Crystals of space group R-3m: a search by maximum zone-centre phonon frequency without LO shift

Which of 10 crystals of space group R-3m has a maximum zone-centre phonon frequency without LO shift of 521.6 cm⁻¹, within 10.0 cm⁻¹? The maximum zone-centre phonon frequency without LO shift is calculated for one candidate at a time, with PBEsol in GPAW 26.7.0.

The mean nearest-neighbour distance of every candidate is known from earlier calculations. Here they are.

\begin{tabular}{lr}
\hline
candidate & mean nearest-neighbour distance (Å) \\
\hline
K2BrCl & 3.1624 \\
SrSi2 & 2.7000 \\
Al2BiP & 2.6456 \\
LiGaS2 & 2.4997 \\
Ni3Pb2O2 & 2.1075 \\
RbBiTe2 & 3.2587 \\
KScO2 & 2.2764 \\
Al4CuRu & 2.5016 \\
CsBiS2 & 2.9906 \\
InCu3O2 & 1.9466 \\
\hline
\end{tabular}

For crystals of space group R-3m, those with a larger mean nearest-neighbour distance mostly have a lower maximum zone-centre phonon frequency without LO shift. This guides the choice.

The first candidate is Al4CuRu. Its maximum zone-centre phonon frequency without LO shift comes out as 314.8 cm⁻¹. The value is too low. A smaller mean nearest-neighbour distance should help, so we try InCu3O2 (1.9466 Å). It gives 599.7 cm⁻¹. The last two results give a straight line. The target lies at a mean nearest-neighbour distance of about 2.0987 Å. Of the candidates left, Ni3Pb2O2 is closest (2.1075 Å). It gives 519.0 cm⁻¹. This crystal matches the target. The search ends.